This search looks through 12 crystals that contain mercury for a minimum direct gap of 2.121 eV, within 0.080 eV. I ran PBEsol calculations in SIESTA for one candidate after another.

From earlier calculations I already have the formation energy for every candidate, as shown in the following table.

```
candidate,formation energy (eV/atom)
CdHgS2 (R3m),-0.489
MgCdHg2Se4 (Pmm2),-0.571
HgPb3Te4 (R3m),-0.112
Cd4Hg2Te4SeS (C2),-0.312
Cd2HgTe2Se (Imm2),-0.313
MgHgSe2 (P6_3mc),-0.751
MgZnHg2Te4 (Pmm2),-0.324
MgAl4HgO8 (F-43m),-2.664
HgSO4 (F-43m),-0.849
Cd2HgF6 (Immm),-2.235
Ag6HgCl8 (Fm-3m),-0.580
ZnHg2S3 (P3m1),-0.549
```

For crystals that contain mercury, earlier results show that a higher formation energy mostly goes with a smaller minimum direct gap, and I choose the next candidate on that basis.

My first calculation was for CdHgS2. It gave 0.286 eV.

To bring the value up, I picked Cd2HgF6, with a lower formation energy (-2.235 eV/atom), and got 2.113 eV.

This is the crystal the search was meant to find, and no further candidates need checking.